## Finding the biaxial strain in the (001) plane that gives SiC (I-4m2) the wanted strain normal to the plane

We need the biaxial strain in the (001) plane that brings the strain normal to the plane of SiC (I-4m2) to -1.43 %, within 0.20 %. Runs are made with PBEsol in VASP 6.6.1. The run grid is fixed at -2, -1, +1 and +2 %. Points between these settings cannot be run.

We begin at +1 % and get -0.78 %.

Current result: too high. From physics, a crystal that is stretched in a plane usually gets thinner across it. So the search moves to +2 %. Result: -1.89 %. No available setting hits the target. -1.43 % lies between the results of the adjacent settings +1 % and +2 %, and both are outside the tolerance. The nearer one is +2 %, at -1.89 %. A linear estimate places the target at about +1.6 %.